Dependence of the maximum atomic spin moment of Cr2AsP (Pmn2_1) on strain along [010] under uniaxial stress

At what strain along [010] under uniaxial stress does Cr2AsP (Pmn2_1) have a maximum atomic spin moment of 0.991 μB, within 0.009 μB? Calculations with PBE in VASP 6.6.1 answer this. Runs exist for 0, +1, +2 and +3 % only.

The search begins at 0 %, with a result of 0.793 μB. Too low a value at the very first setting, which lies at one end of the range, leaves settings on one side only. Of these, +2 % is tried next and gives 0.964 μB. The last step went the right way but not far enough, so the next run goes further, to +3 %. It gives 1.008 μB. The search ends without a match. The target of 0.991 μB falls between the results for +2 % and +3 %, two neighbouring settings, and neither is within the tolerance. +3 % is closer, with 1.008 μB, and a straight line between the results meets the target at about +2.6 %.